I ask at which share of Ca replaced by Sr the longitudinal speed of sound of CaS (rock salt) reaches 5.748 km/s, within 0.070 km/s, and answer this with PBEsol calculations in VASP 6.6.1. I could only run calculations at 0, 25, 50, 75 and 100 %, so the answer is restricted to these settings.

My first run, at 0 %, gives 6.627 km/s.

My first result, obtained at one limit of the settings, exceeded the target. With only one direction left to explore, I ran 50 % next and obtained 5.754 km/s. The run at 50 % gives 5.754 km/s and thus meets the target. In total, I needed two runs.